**Determination of the biaxial strain in the (100) plane at which GaPt6Pb (P4/mmm) attains a target volume per atom**

For GaPt6Pb (P4/mmm), the biaxial strain in the (100) plane giving a volume per atom of 16.63 Å³, with a tolerance of 0.01 Å³, was searched for. The calculations were carried out at the PBE level using VASP 6.6.1. The accessible settings are restricted to 0, +0.5, +1 and +1.5 %, and no runs are possible at any other value.

A first calculation was made at +0.5 %, yielding 16.54 Å³. A value that is too low has been obtained up to this point. Since stretching a crystal usually gives it more volume, the setting +1.5 % is selected next, and the result is 16.64 Å³. The tolerance is met, and the search is concluded with two runs in total. Interpolation between the runs places the exact target of 16.63 Å³ at about +1.400 %.